Which of 13 crystals of space group I4/m that contain oxygen has a volume per atom of 12.901 Å³, within 0.080 Å³? I calculate the volume per atom with r2SCAN in VASP, one candidate at a time.

The following table gives the known mean atomic mass of every candidate.

```
candidate,mean atomic mass (u)
Sr2TiSnO6,43.8
Ca2ZrTiO6,31.5
Sr2TaGaO6,52.2
Sr2HfTiO6,49.8
YZr4O10,40.9
Sr2HfRuO6,55.1
Cd4HgO5,73.0
Ca2ZrSnO6,38.6
Sr2NiMoO6,42.6
Ca2ZnMoO6,33.7
Sr2HfSnO6,56.8
Sr2ZrSnO6,48.1
PbZrO3,69.3
```

To pick candidates, I rely on what earlier results show for crystals of space group I4/m that contain oxygen: those with a higher mean atomic mass mostly have a larger volume per atom.

1. For Sr2TaGaO6, the first candidate, I get a volume per atom of 12.327 Å³.
2. Since the value is too low, I move to Sr2HfRuO6, whose mean atomic mass is higher at 55.1 u. The result is 12.863 Å³.

This is the crystal I was after, which ends the search.